Reaching a wanted minimum direct gap in Ba2In2O5 (Ima2) by adjusting the strain along [100] under uniaxial stress

Our aim is to find the strain along [100] under uniaxial stress at which Ba2In2O5 (Ima2) has a minimum direct gap of 1.029 eV, within 0.005 eV. To this end we carry out a series of PBEsol calculations in Quantum ESPRESSO 7.5. In answering this, we are restricted to the settings at which a run can be made, namely -2.25, -1.5, -0.75 and 0 %.

The search opens with a run at 0 %, which gives 0.934 eV. The first run was made at one end of the range of settings, and its value came out too low. Only settings on one side of it are left to try, so we turn next to -1.5 %, which gives 0.999 eV. The straight line through the two most recent runs crosses the target at about -2.19 %. Taking the closest available setting, -2.25 %, we find 1.032 eV. This meets the target of 1.029 eV within the tolerance, which brings the search to an end.